**Pressure as a control on the density of HfSn3S8 (P-4m2)**

For HfSn3S8 (P-4m2), the goal is a density of 5.156 g/cm³ within 0.020 g/cm³, and the pressure that gives it is sought through r2SCAN+D3(BJ) calculations in VASP. Runs are possible at 0, 1.5, 3, 4.5 and 6 GPa only, so the answer has to be one of these settings.

The first run, at 0 GPa, gives 4.879 g/cm³. With the value too low, the choice of the next setting follows from the fact that pressure raises the density. It is 1.5 GPa, with a result of 5.039 g/cm³. A straight line through the last two runs reaches the target at about 2.6 GPa. The nearest available setting is 3 GPa, which gives 5.159 g/cm³. Here the target of 5.156 g/cm³ is met within the tolerance, after three runs in total.